## The volume per atom of RuMoTe2Se2 (P2/m) as a function of pressure

We seek the pressure for which the calculated volume per atom of RuMoTe2Se2 (P2/m) equals 20.910 Å³ within 0.040 Å³. All runs use PET-OMat-S in UPET 0.3.1. The setting can take only the values 0, 1, 2 and 4 GPa, and each run uses one of these.

The search starts at 0 GPa. The result there is 21.764 Å³. So far the value is too high. It is known that pressure lowers the volume per atom. The search therefore moves to 2 GPa, with the result 21.322 Å³. A linear estimate gives about 3.9 GPa. The next run uses the nearest available setting, 4 GPa, and yields 20.931 Å³. This is within the tolerance, so the search ends.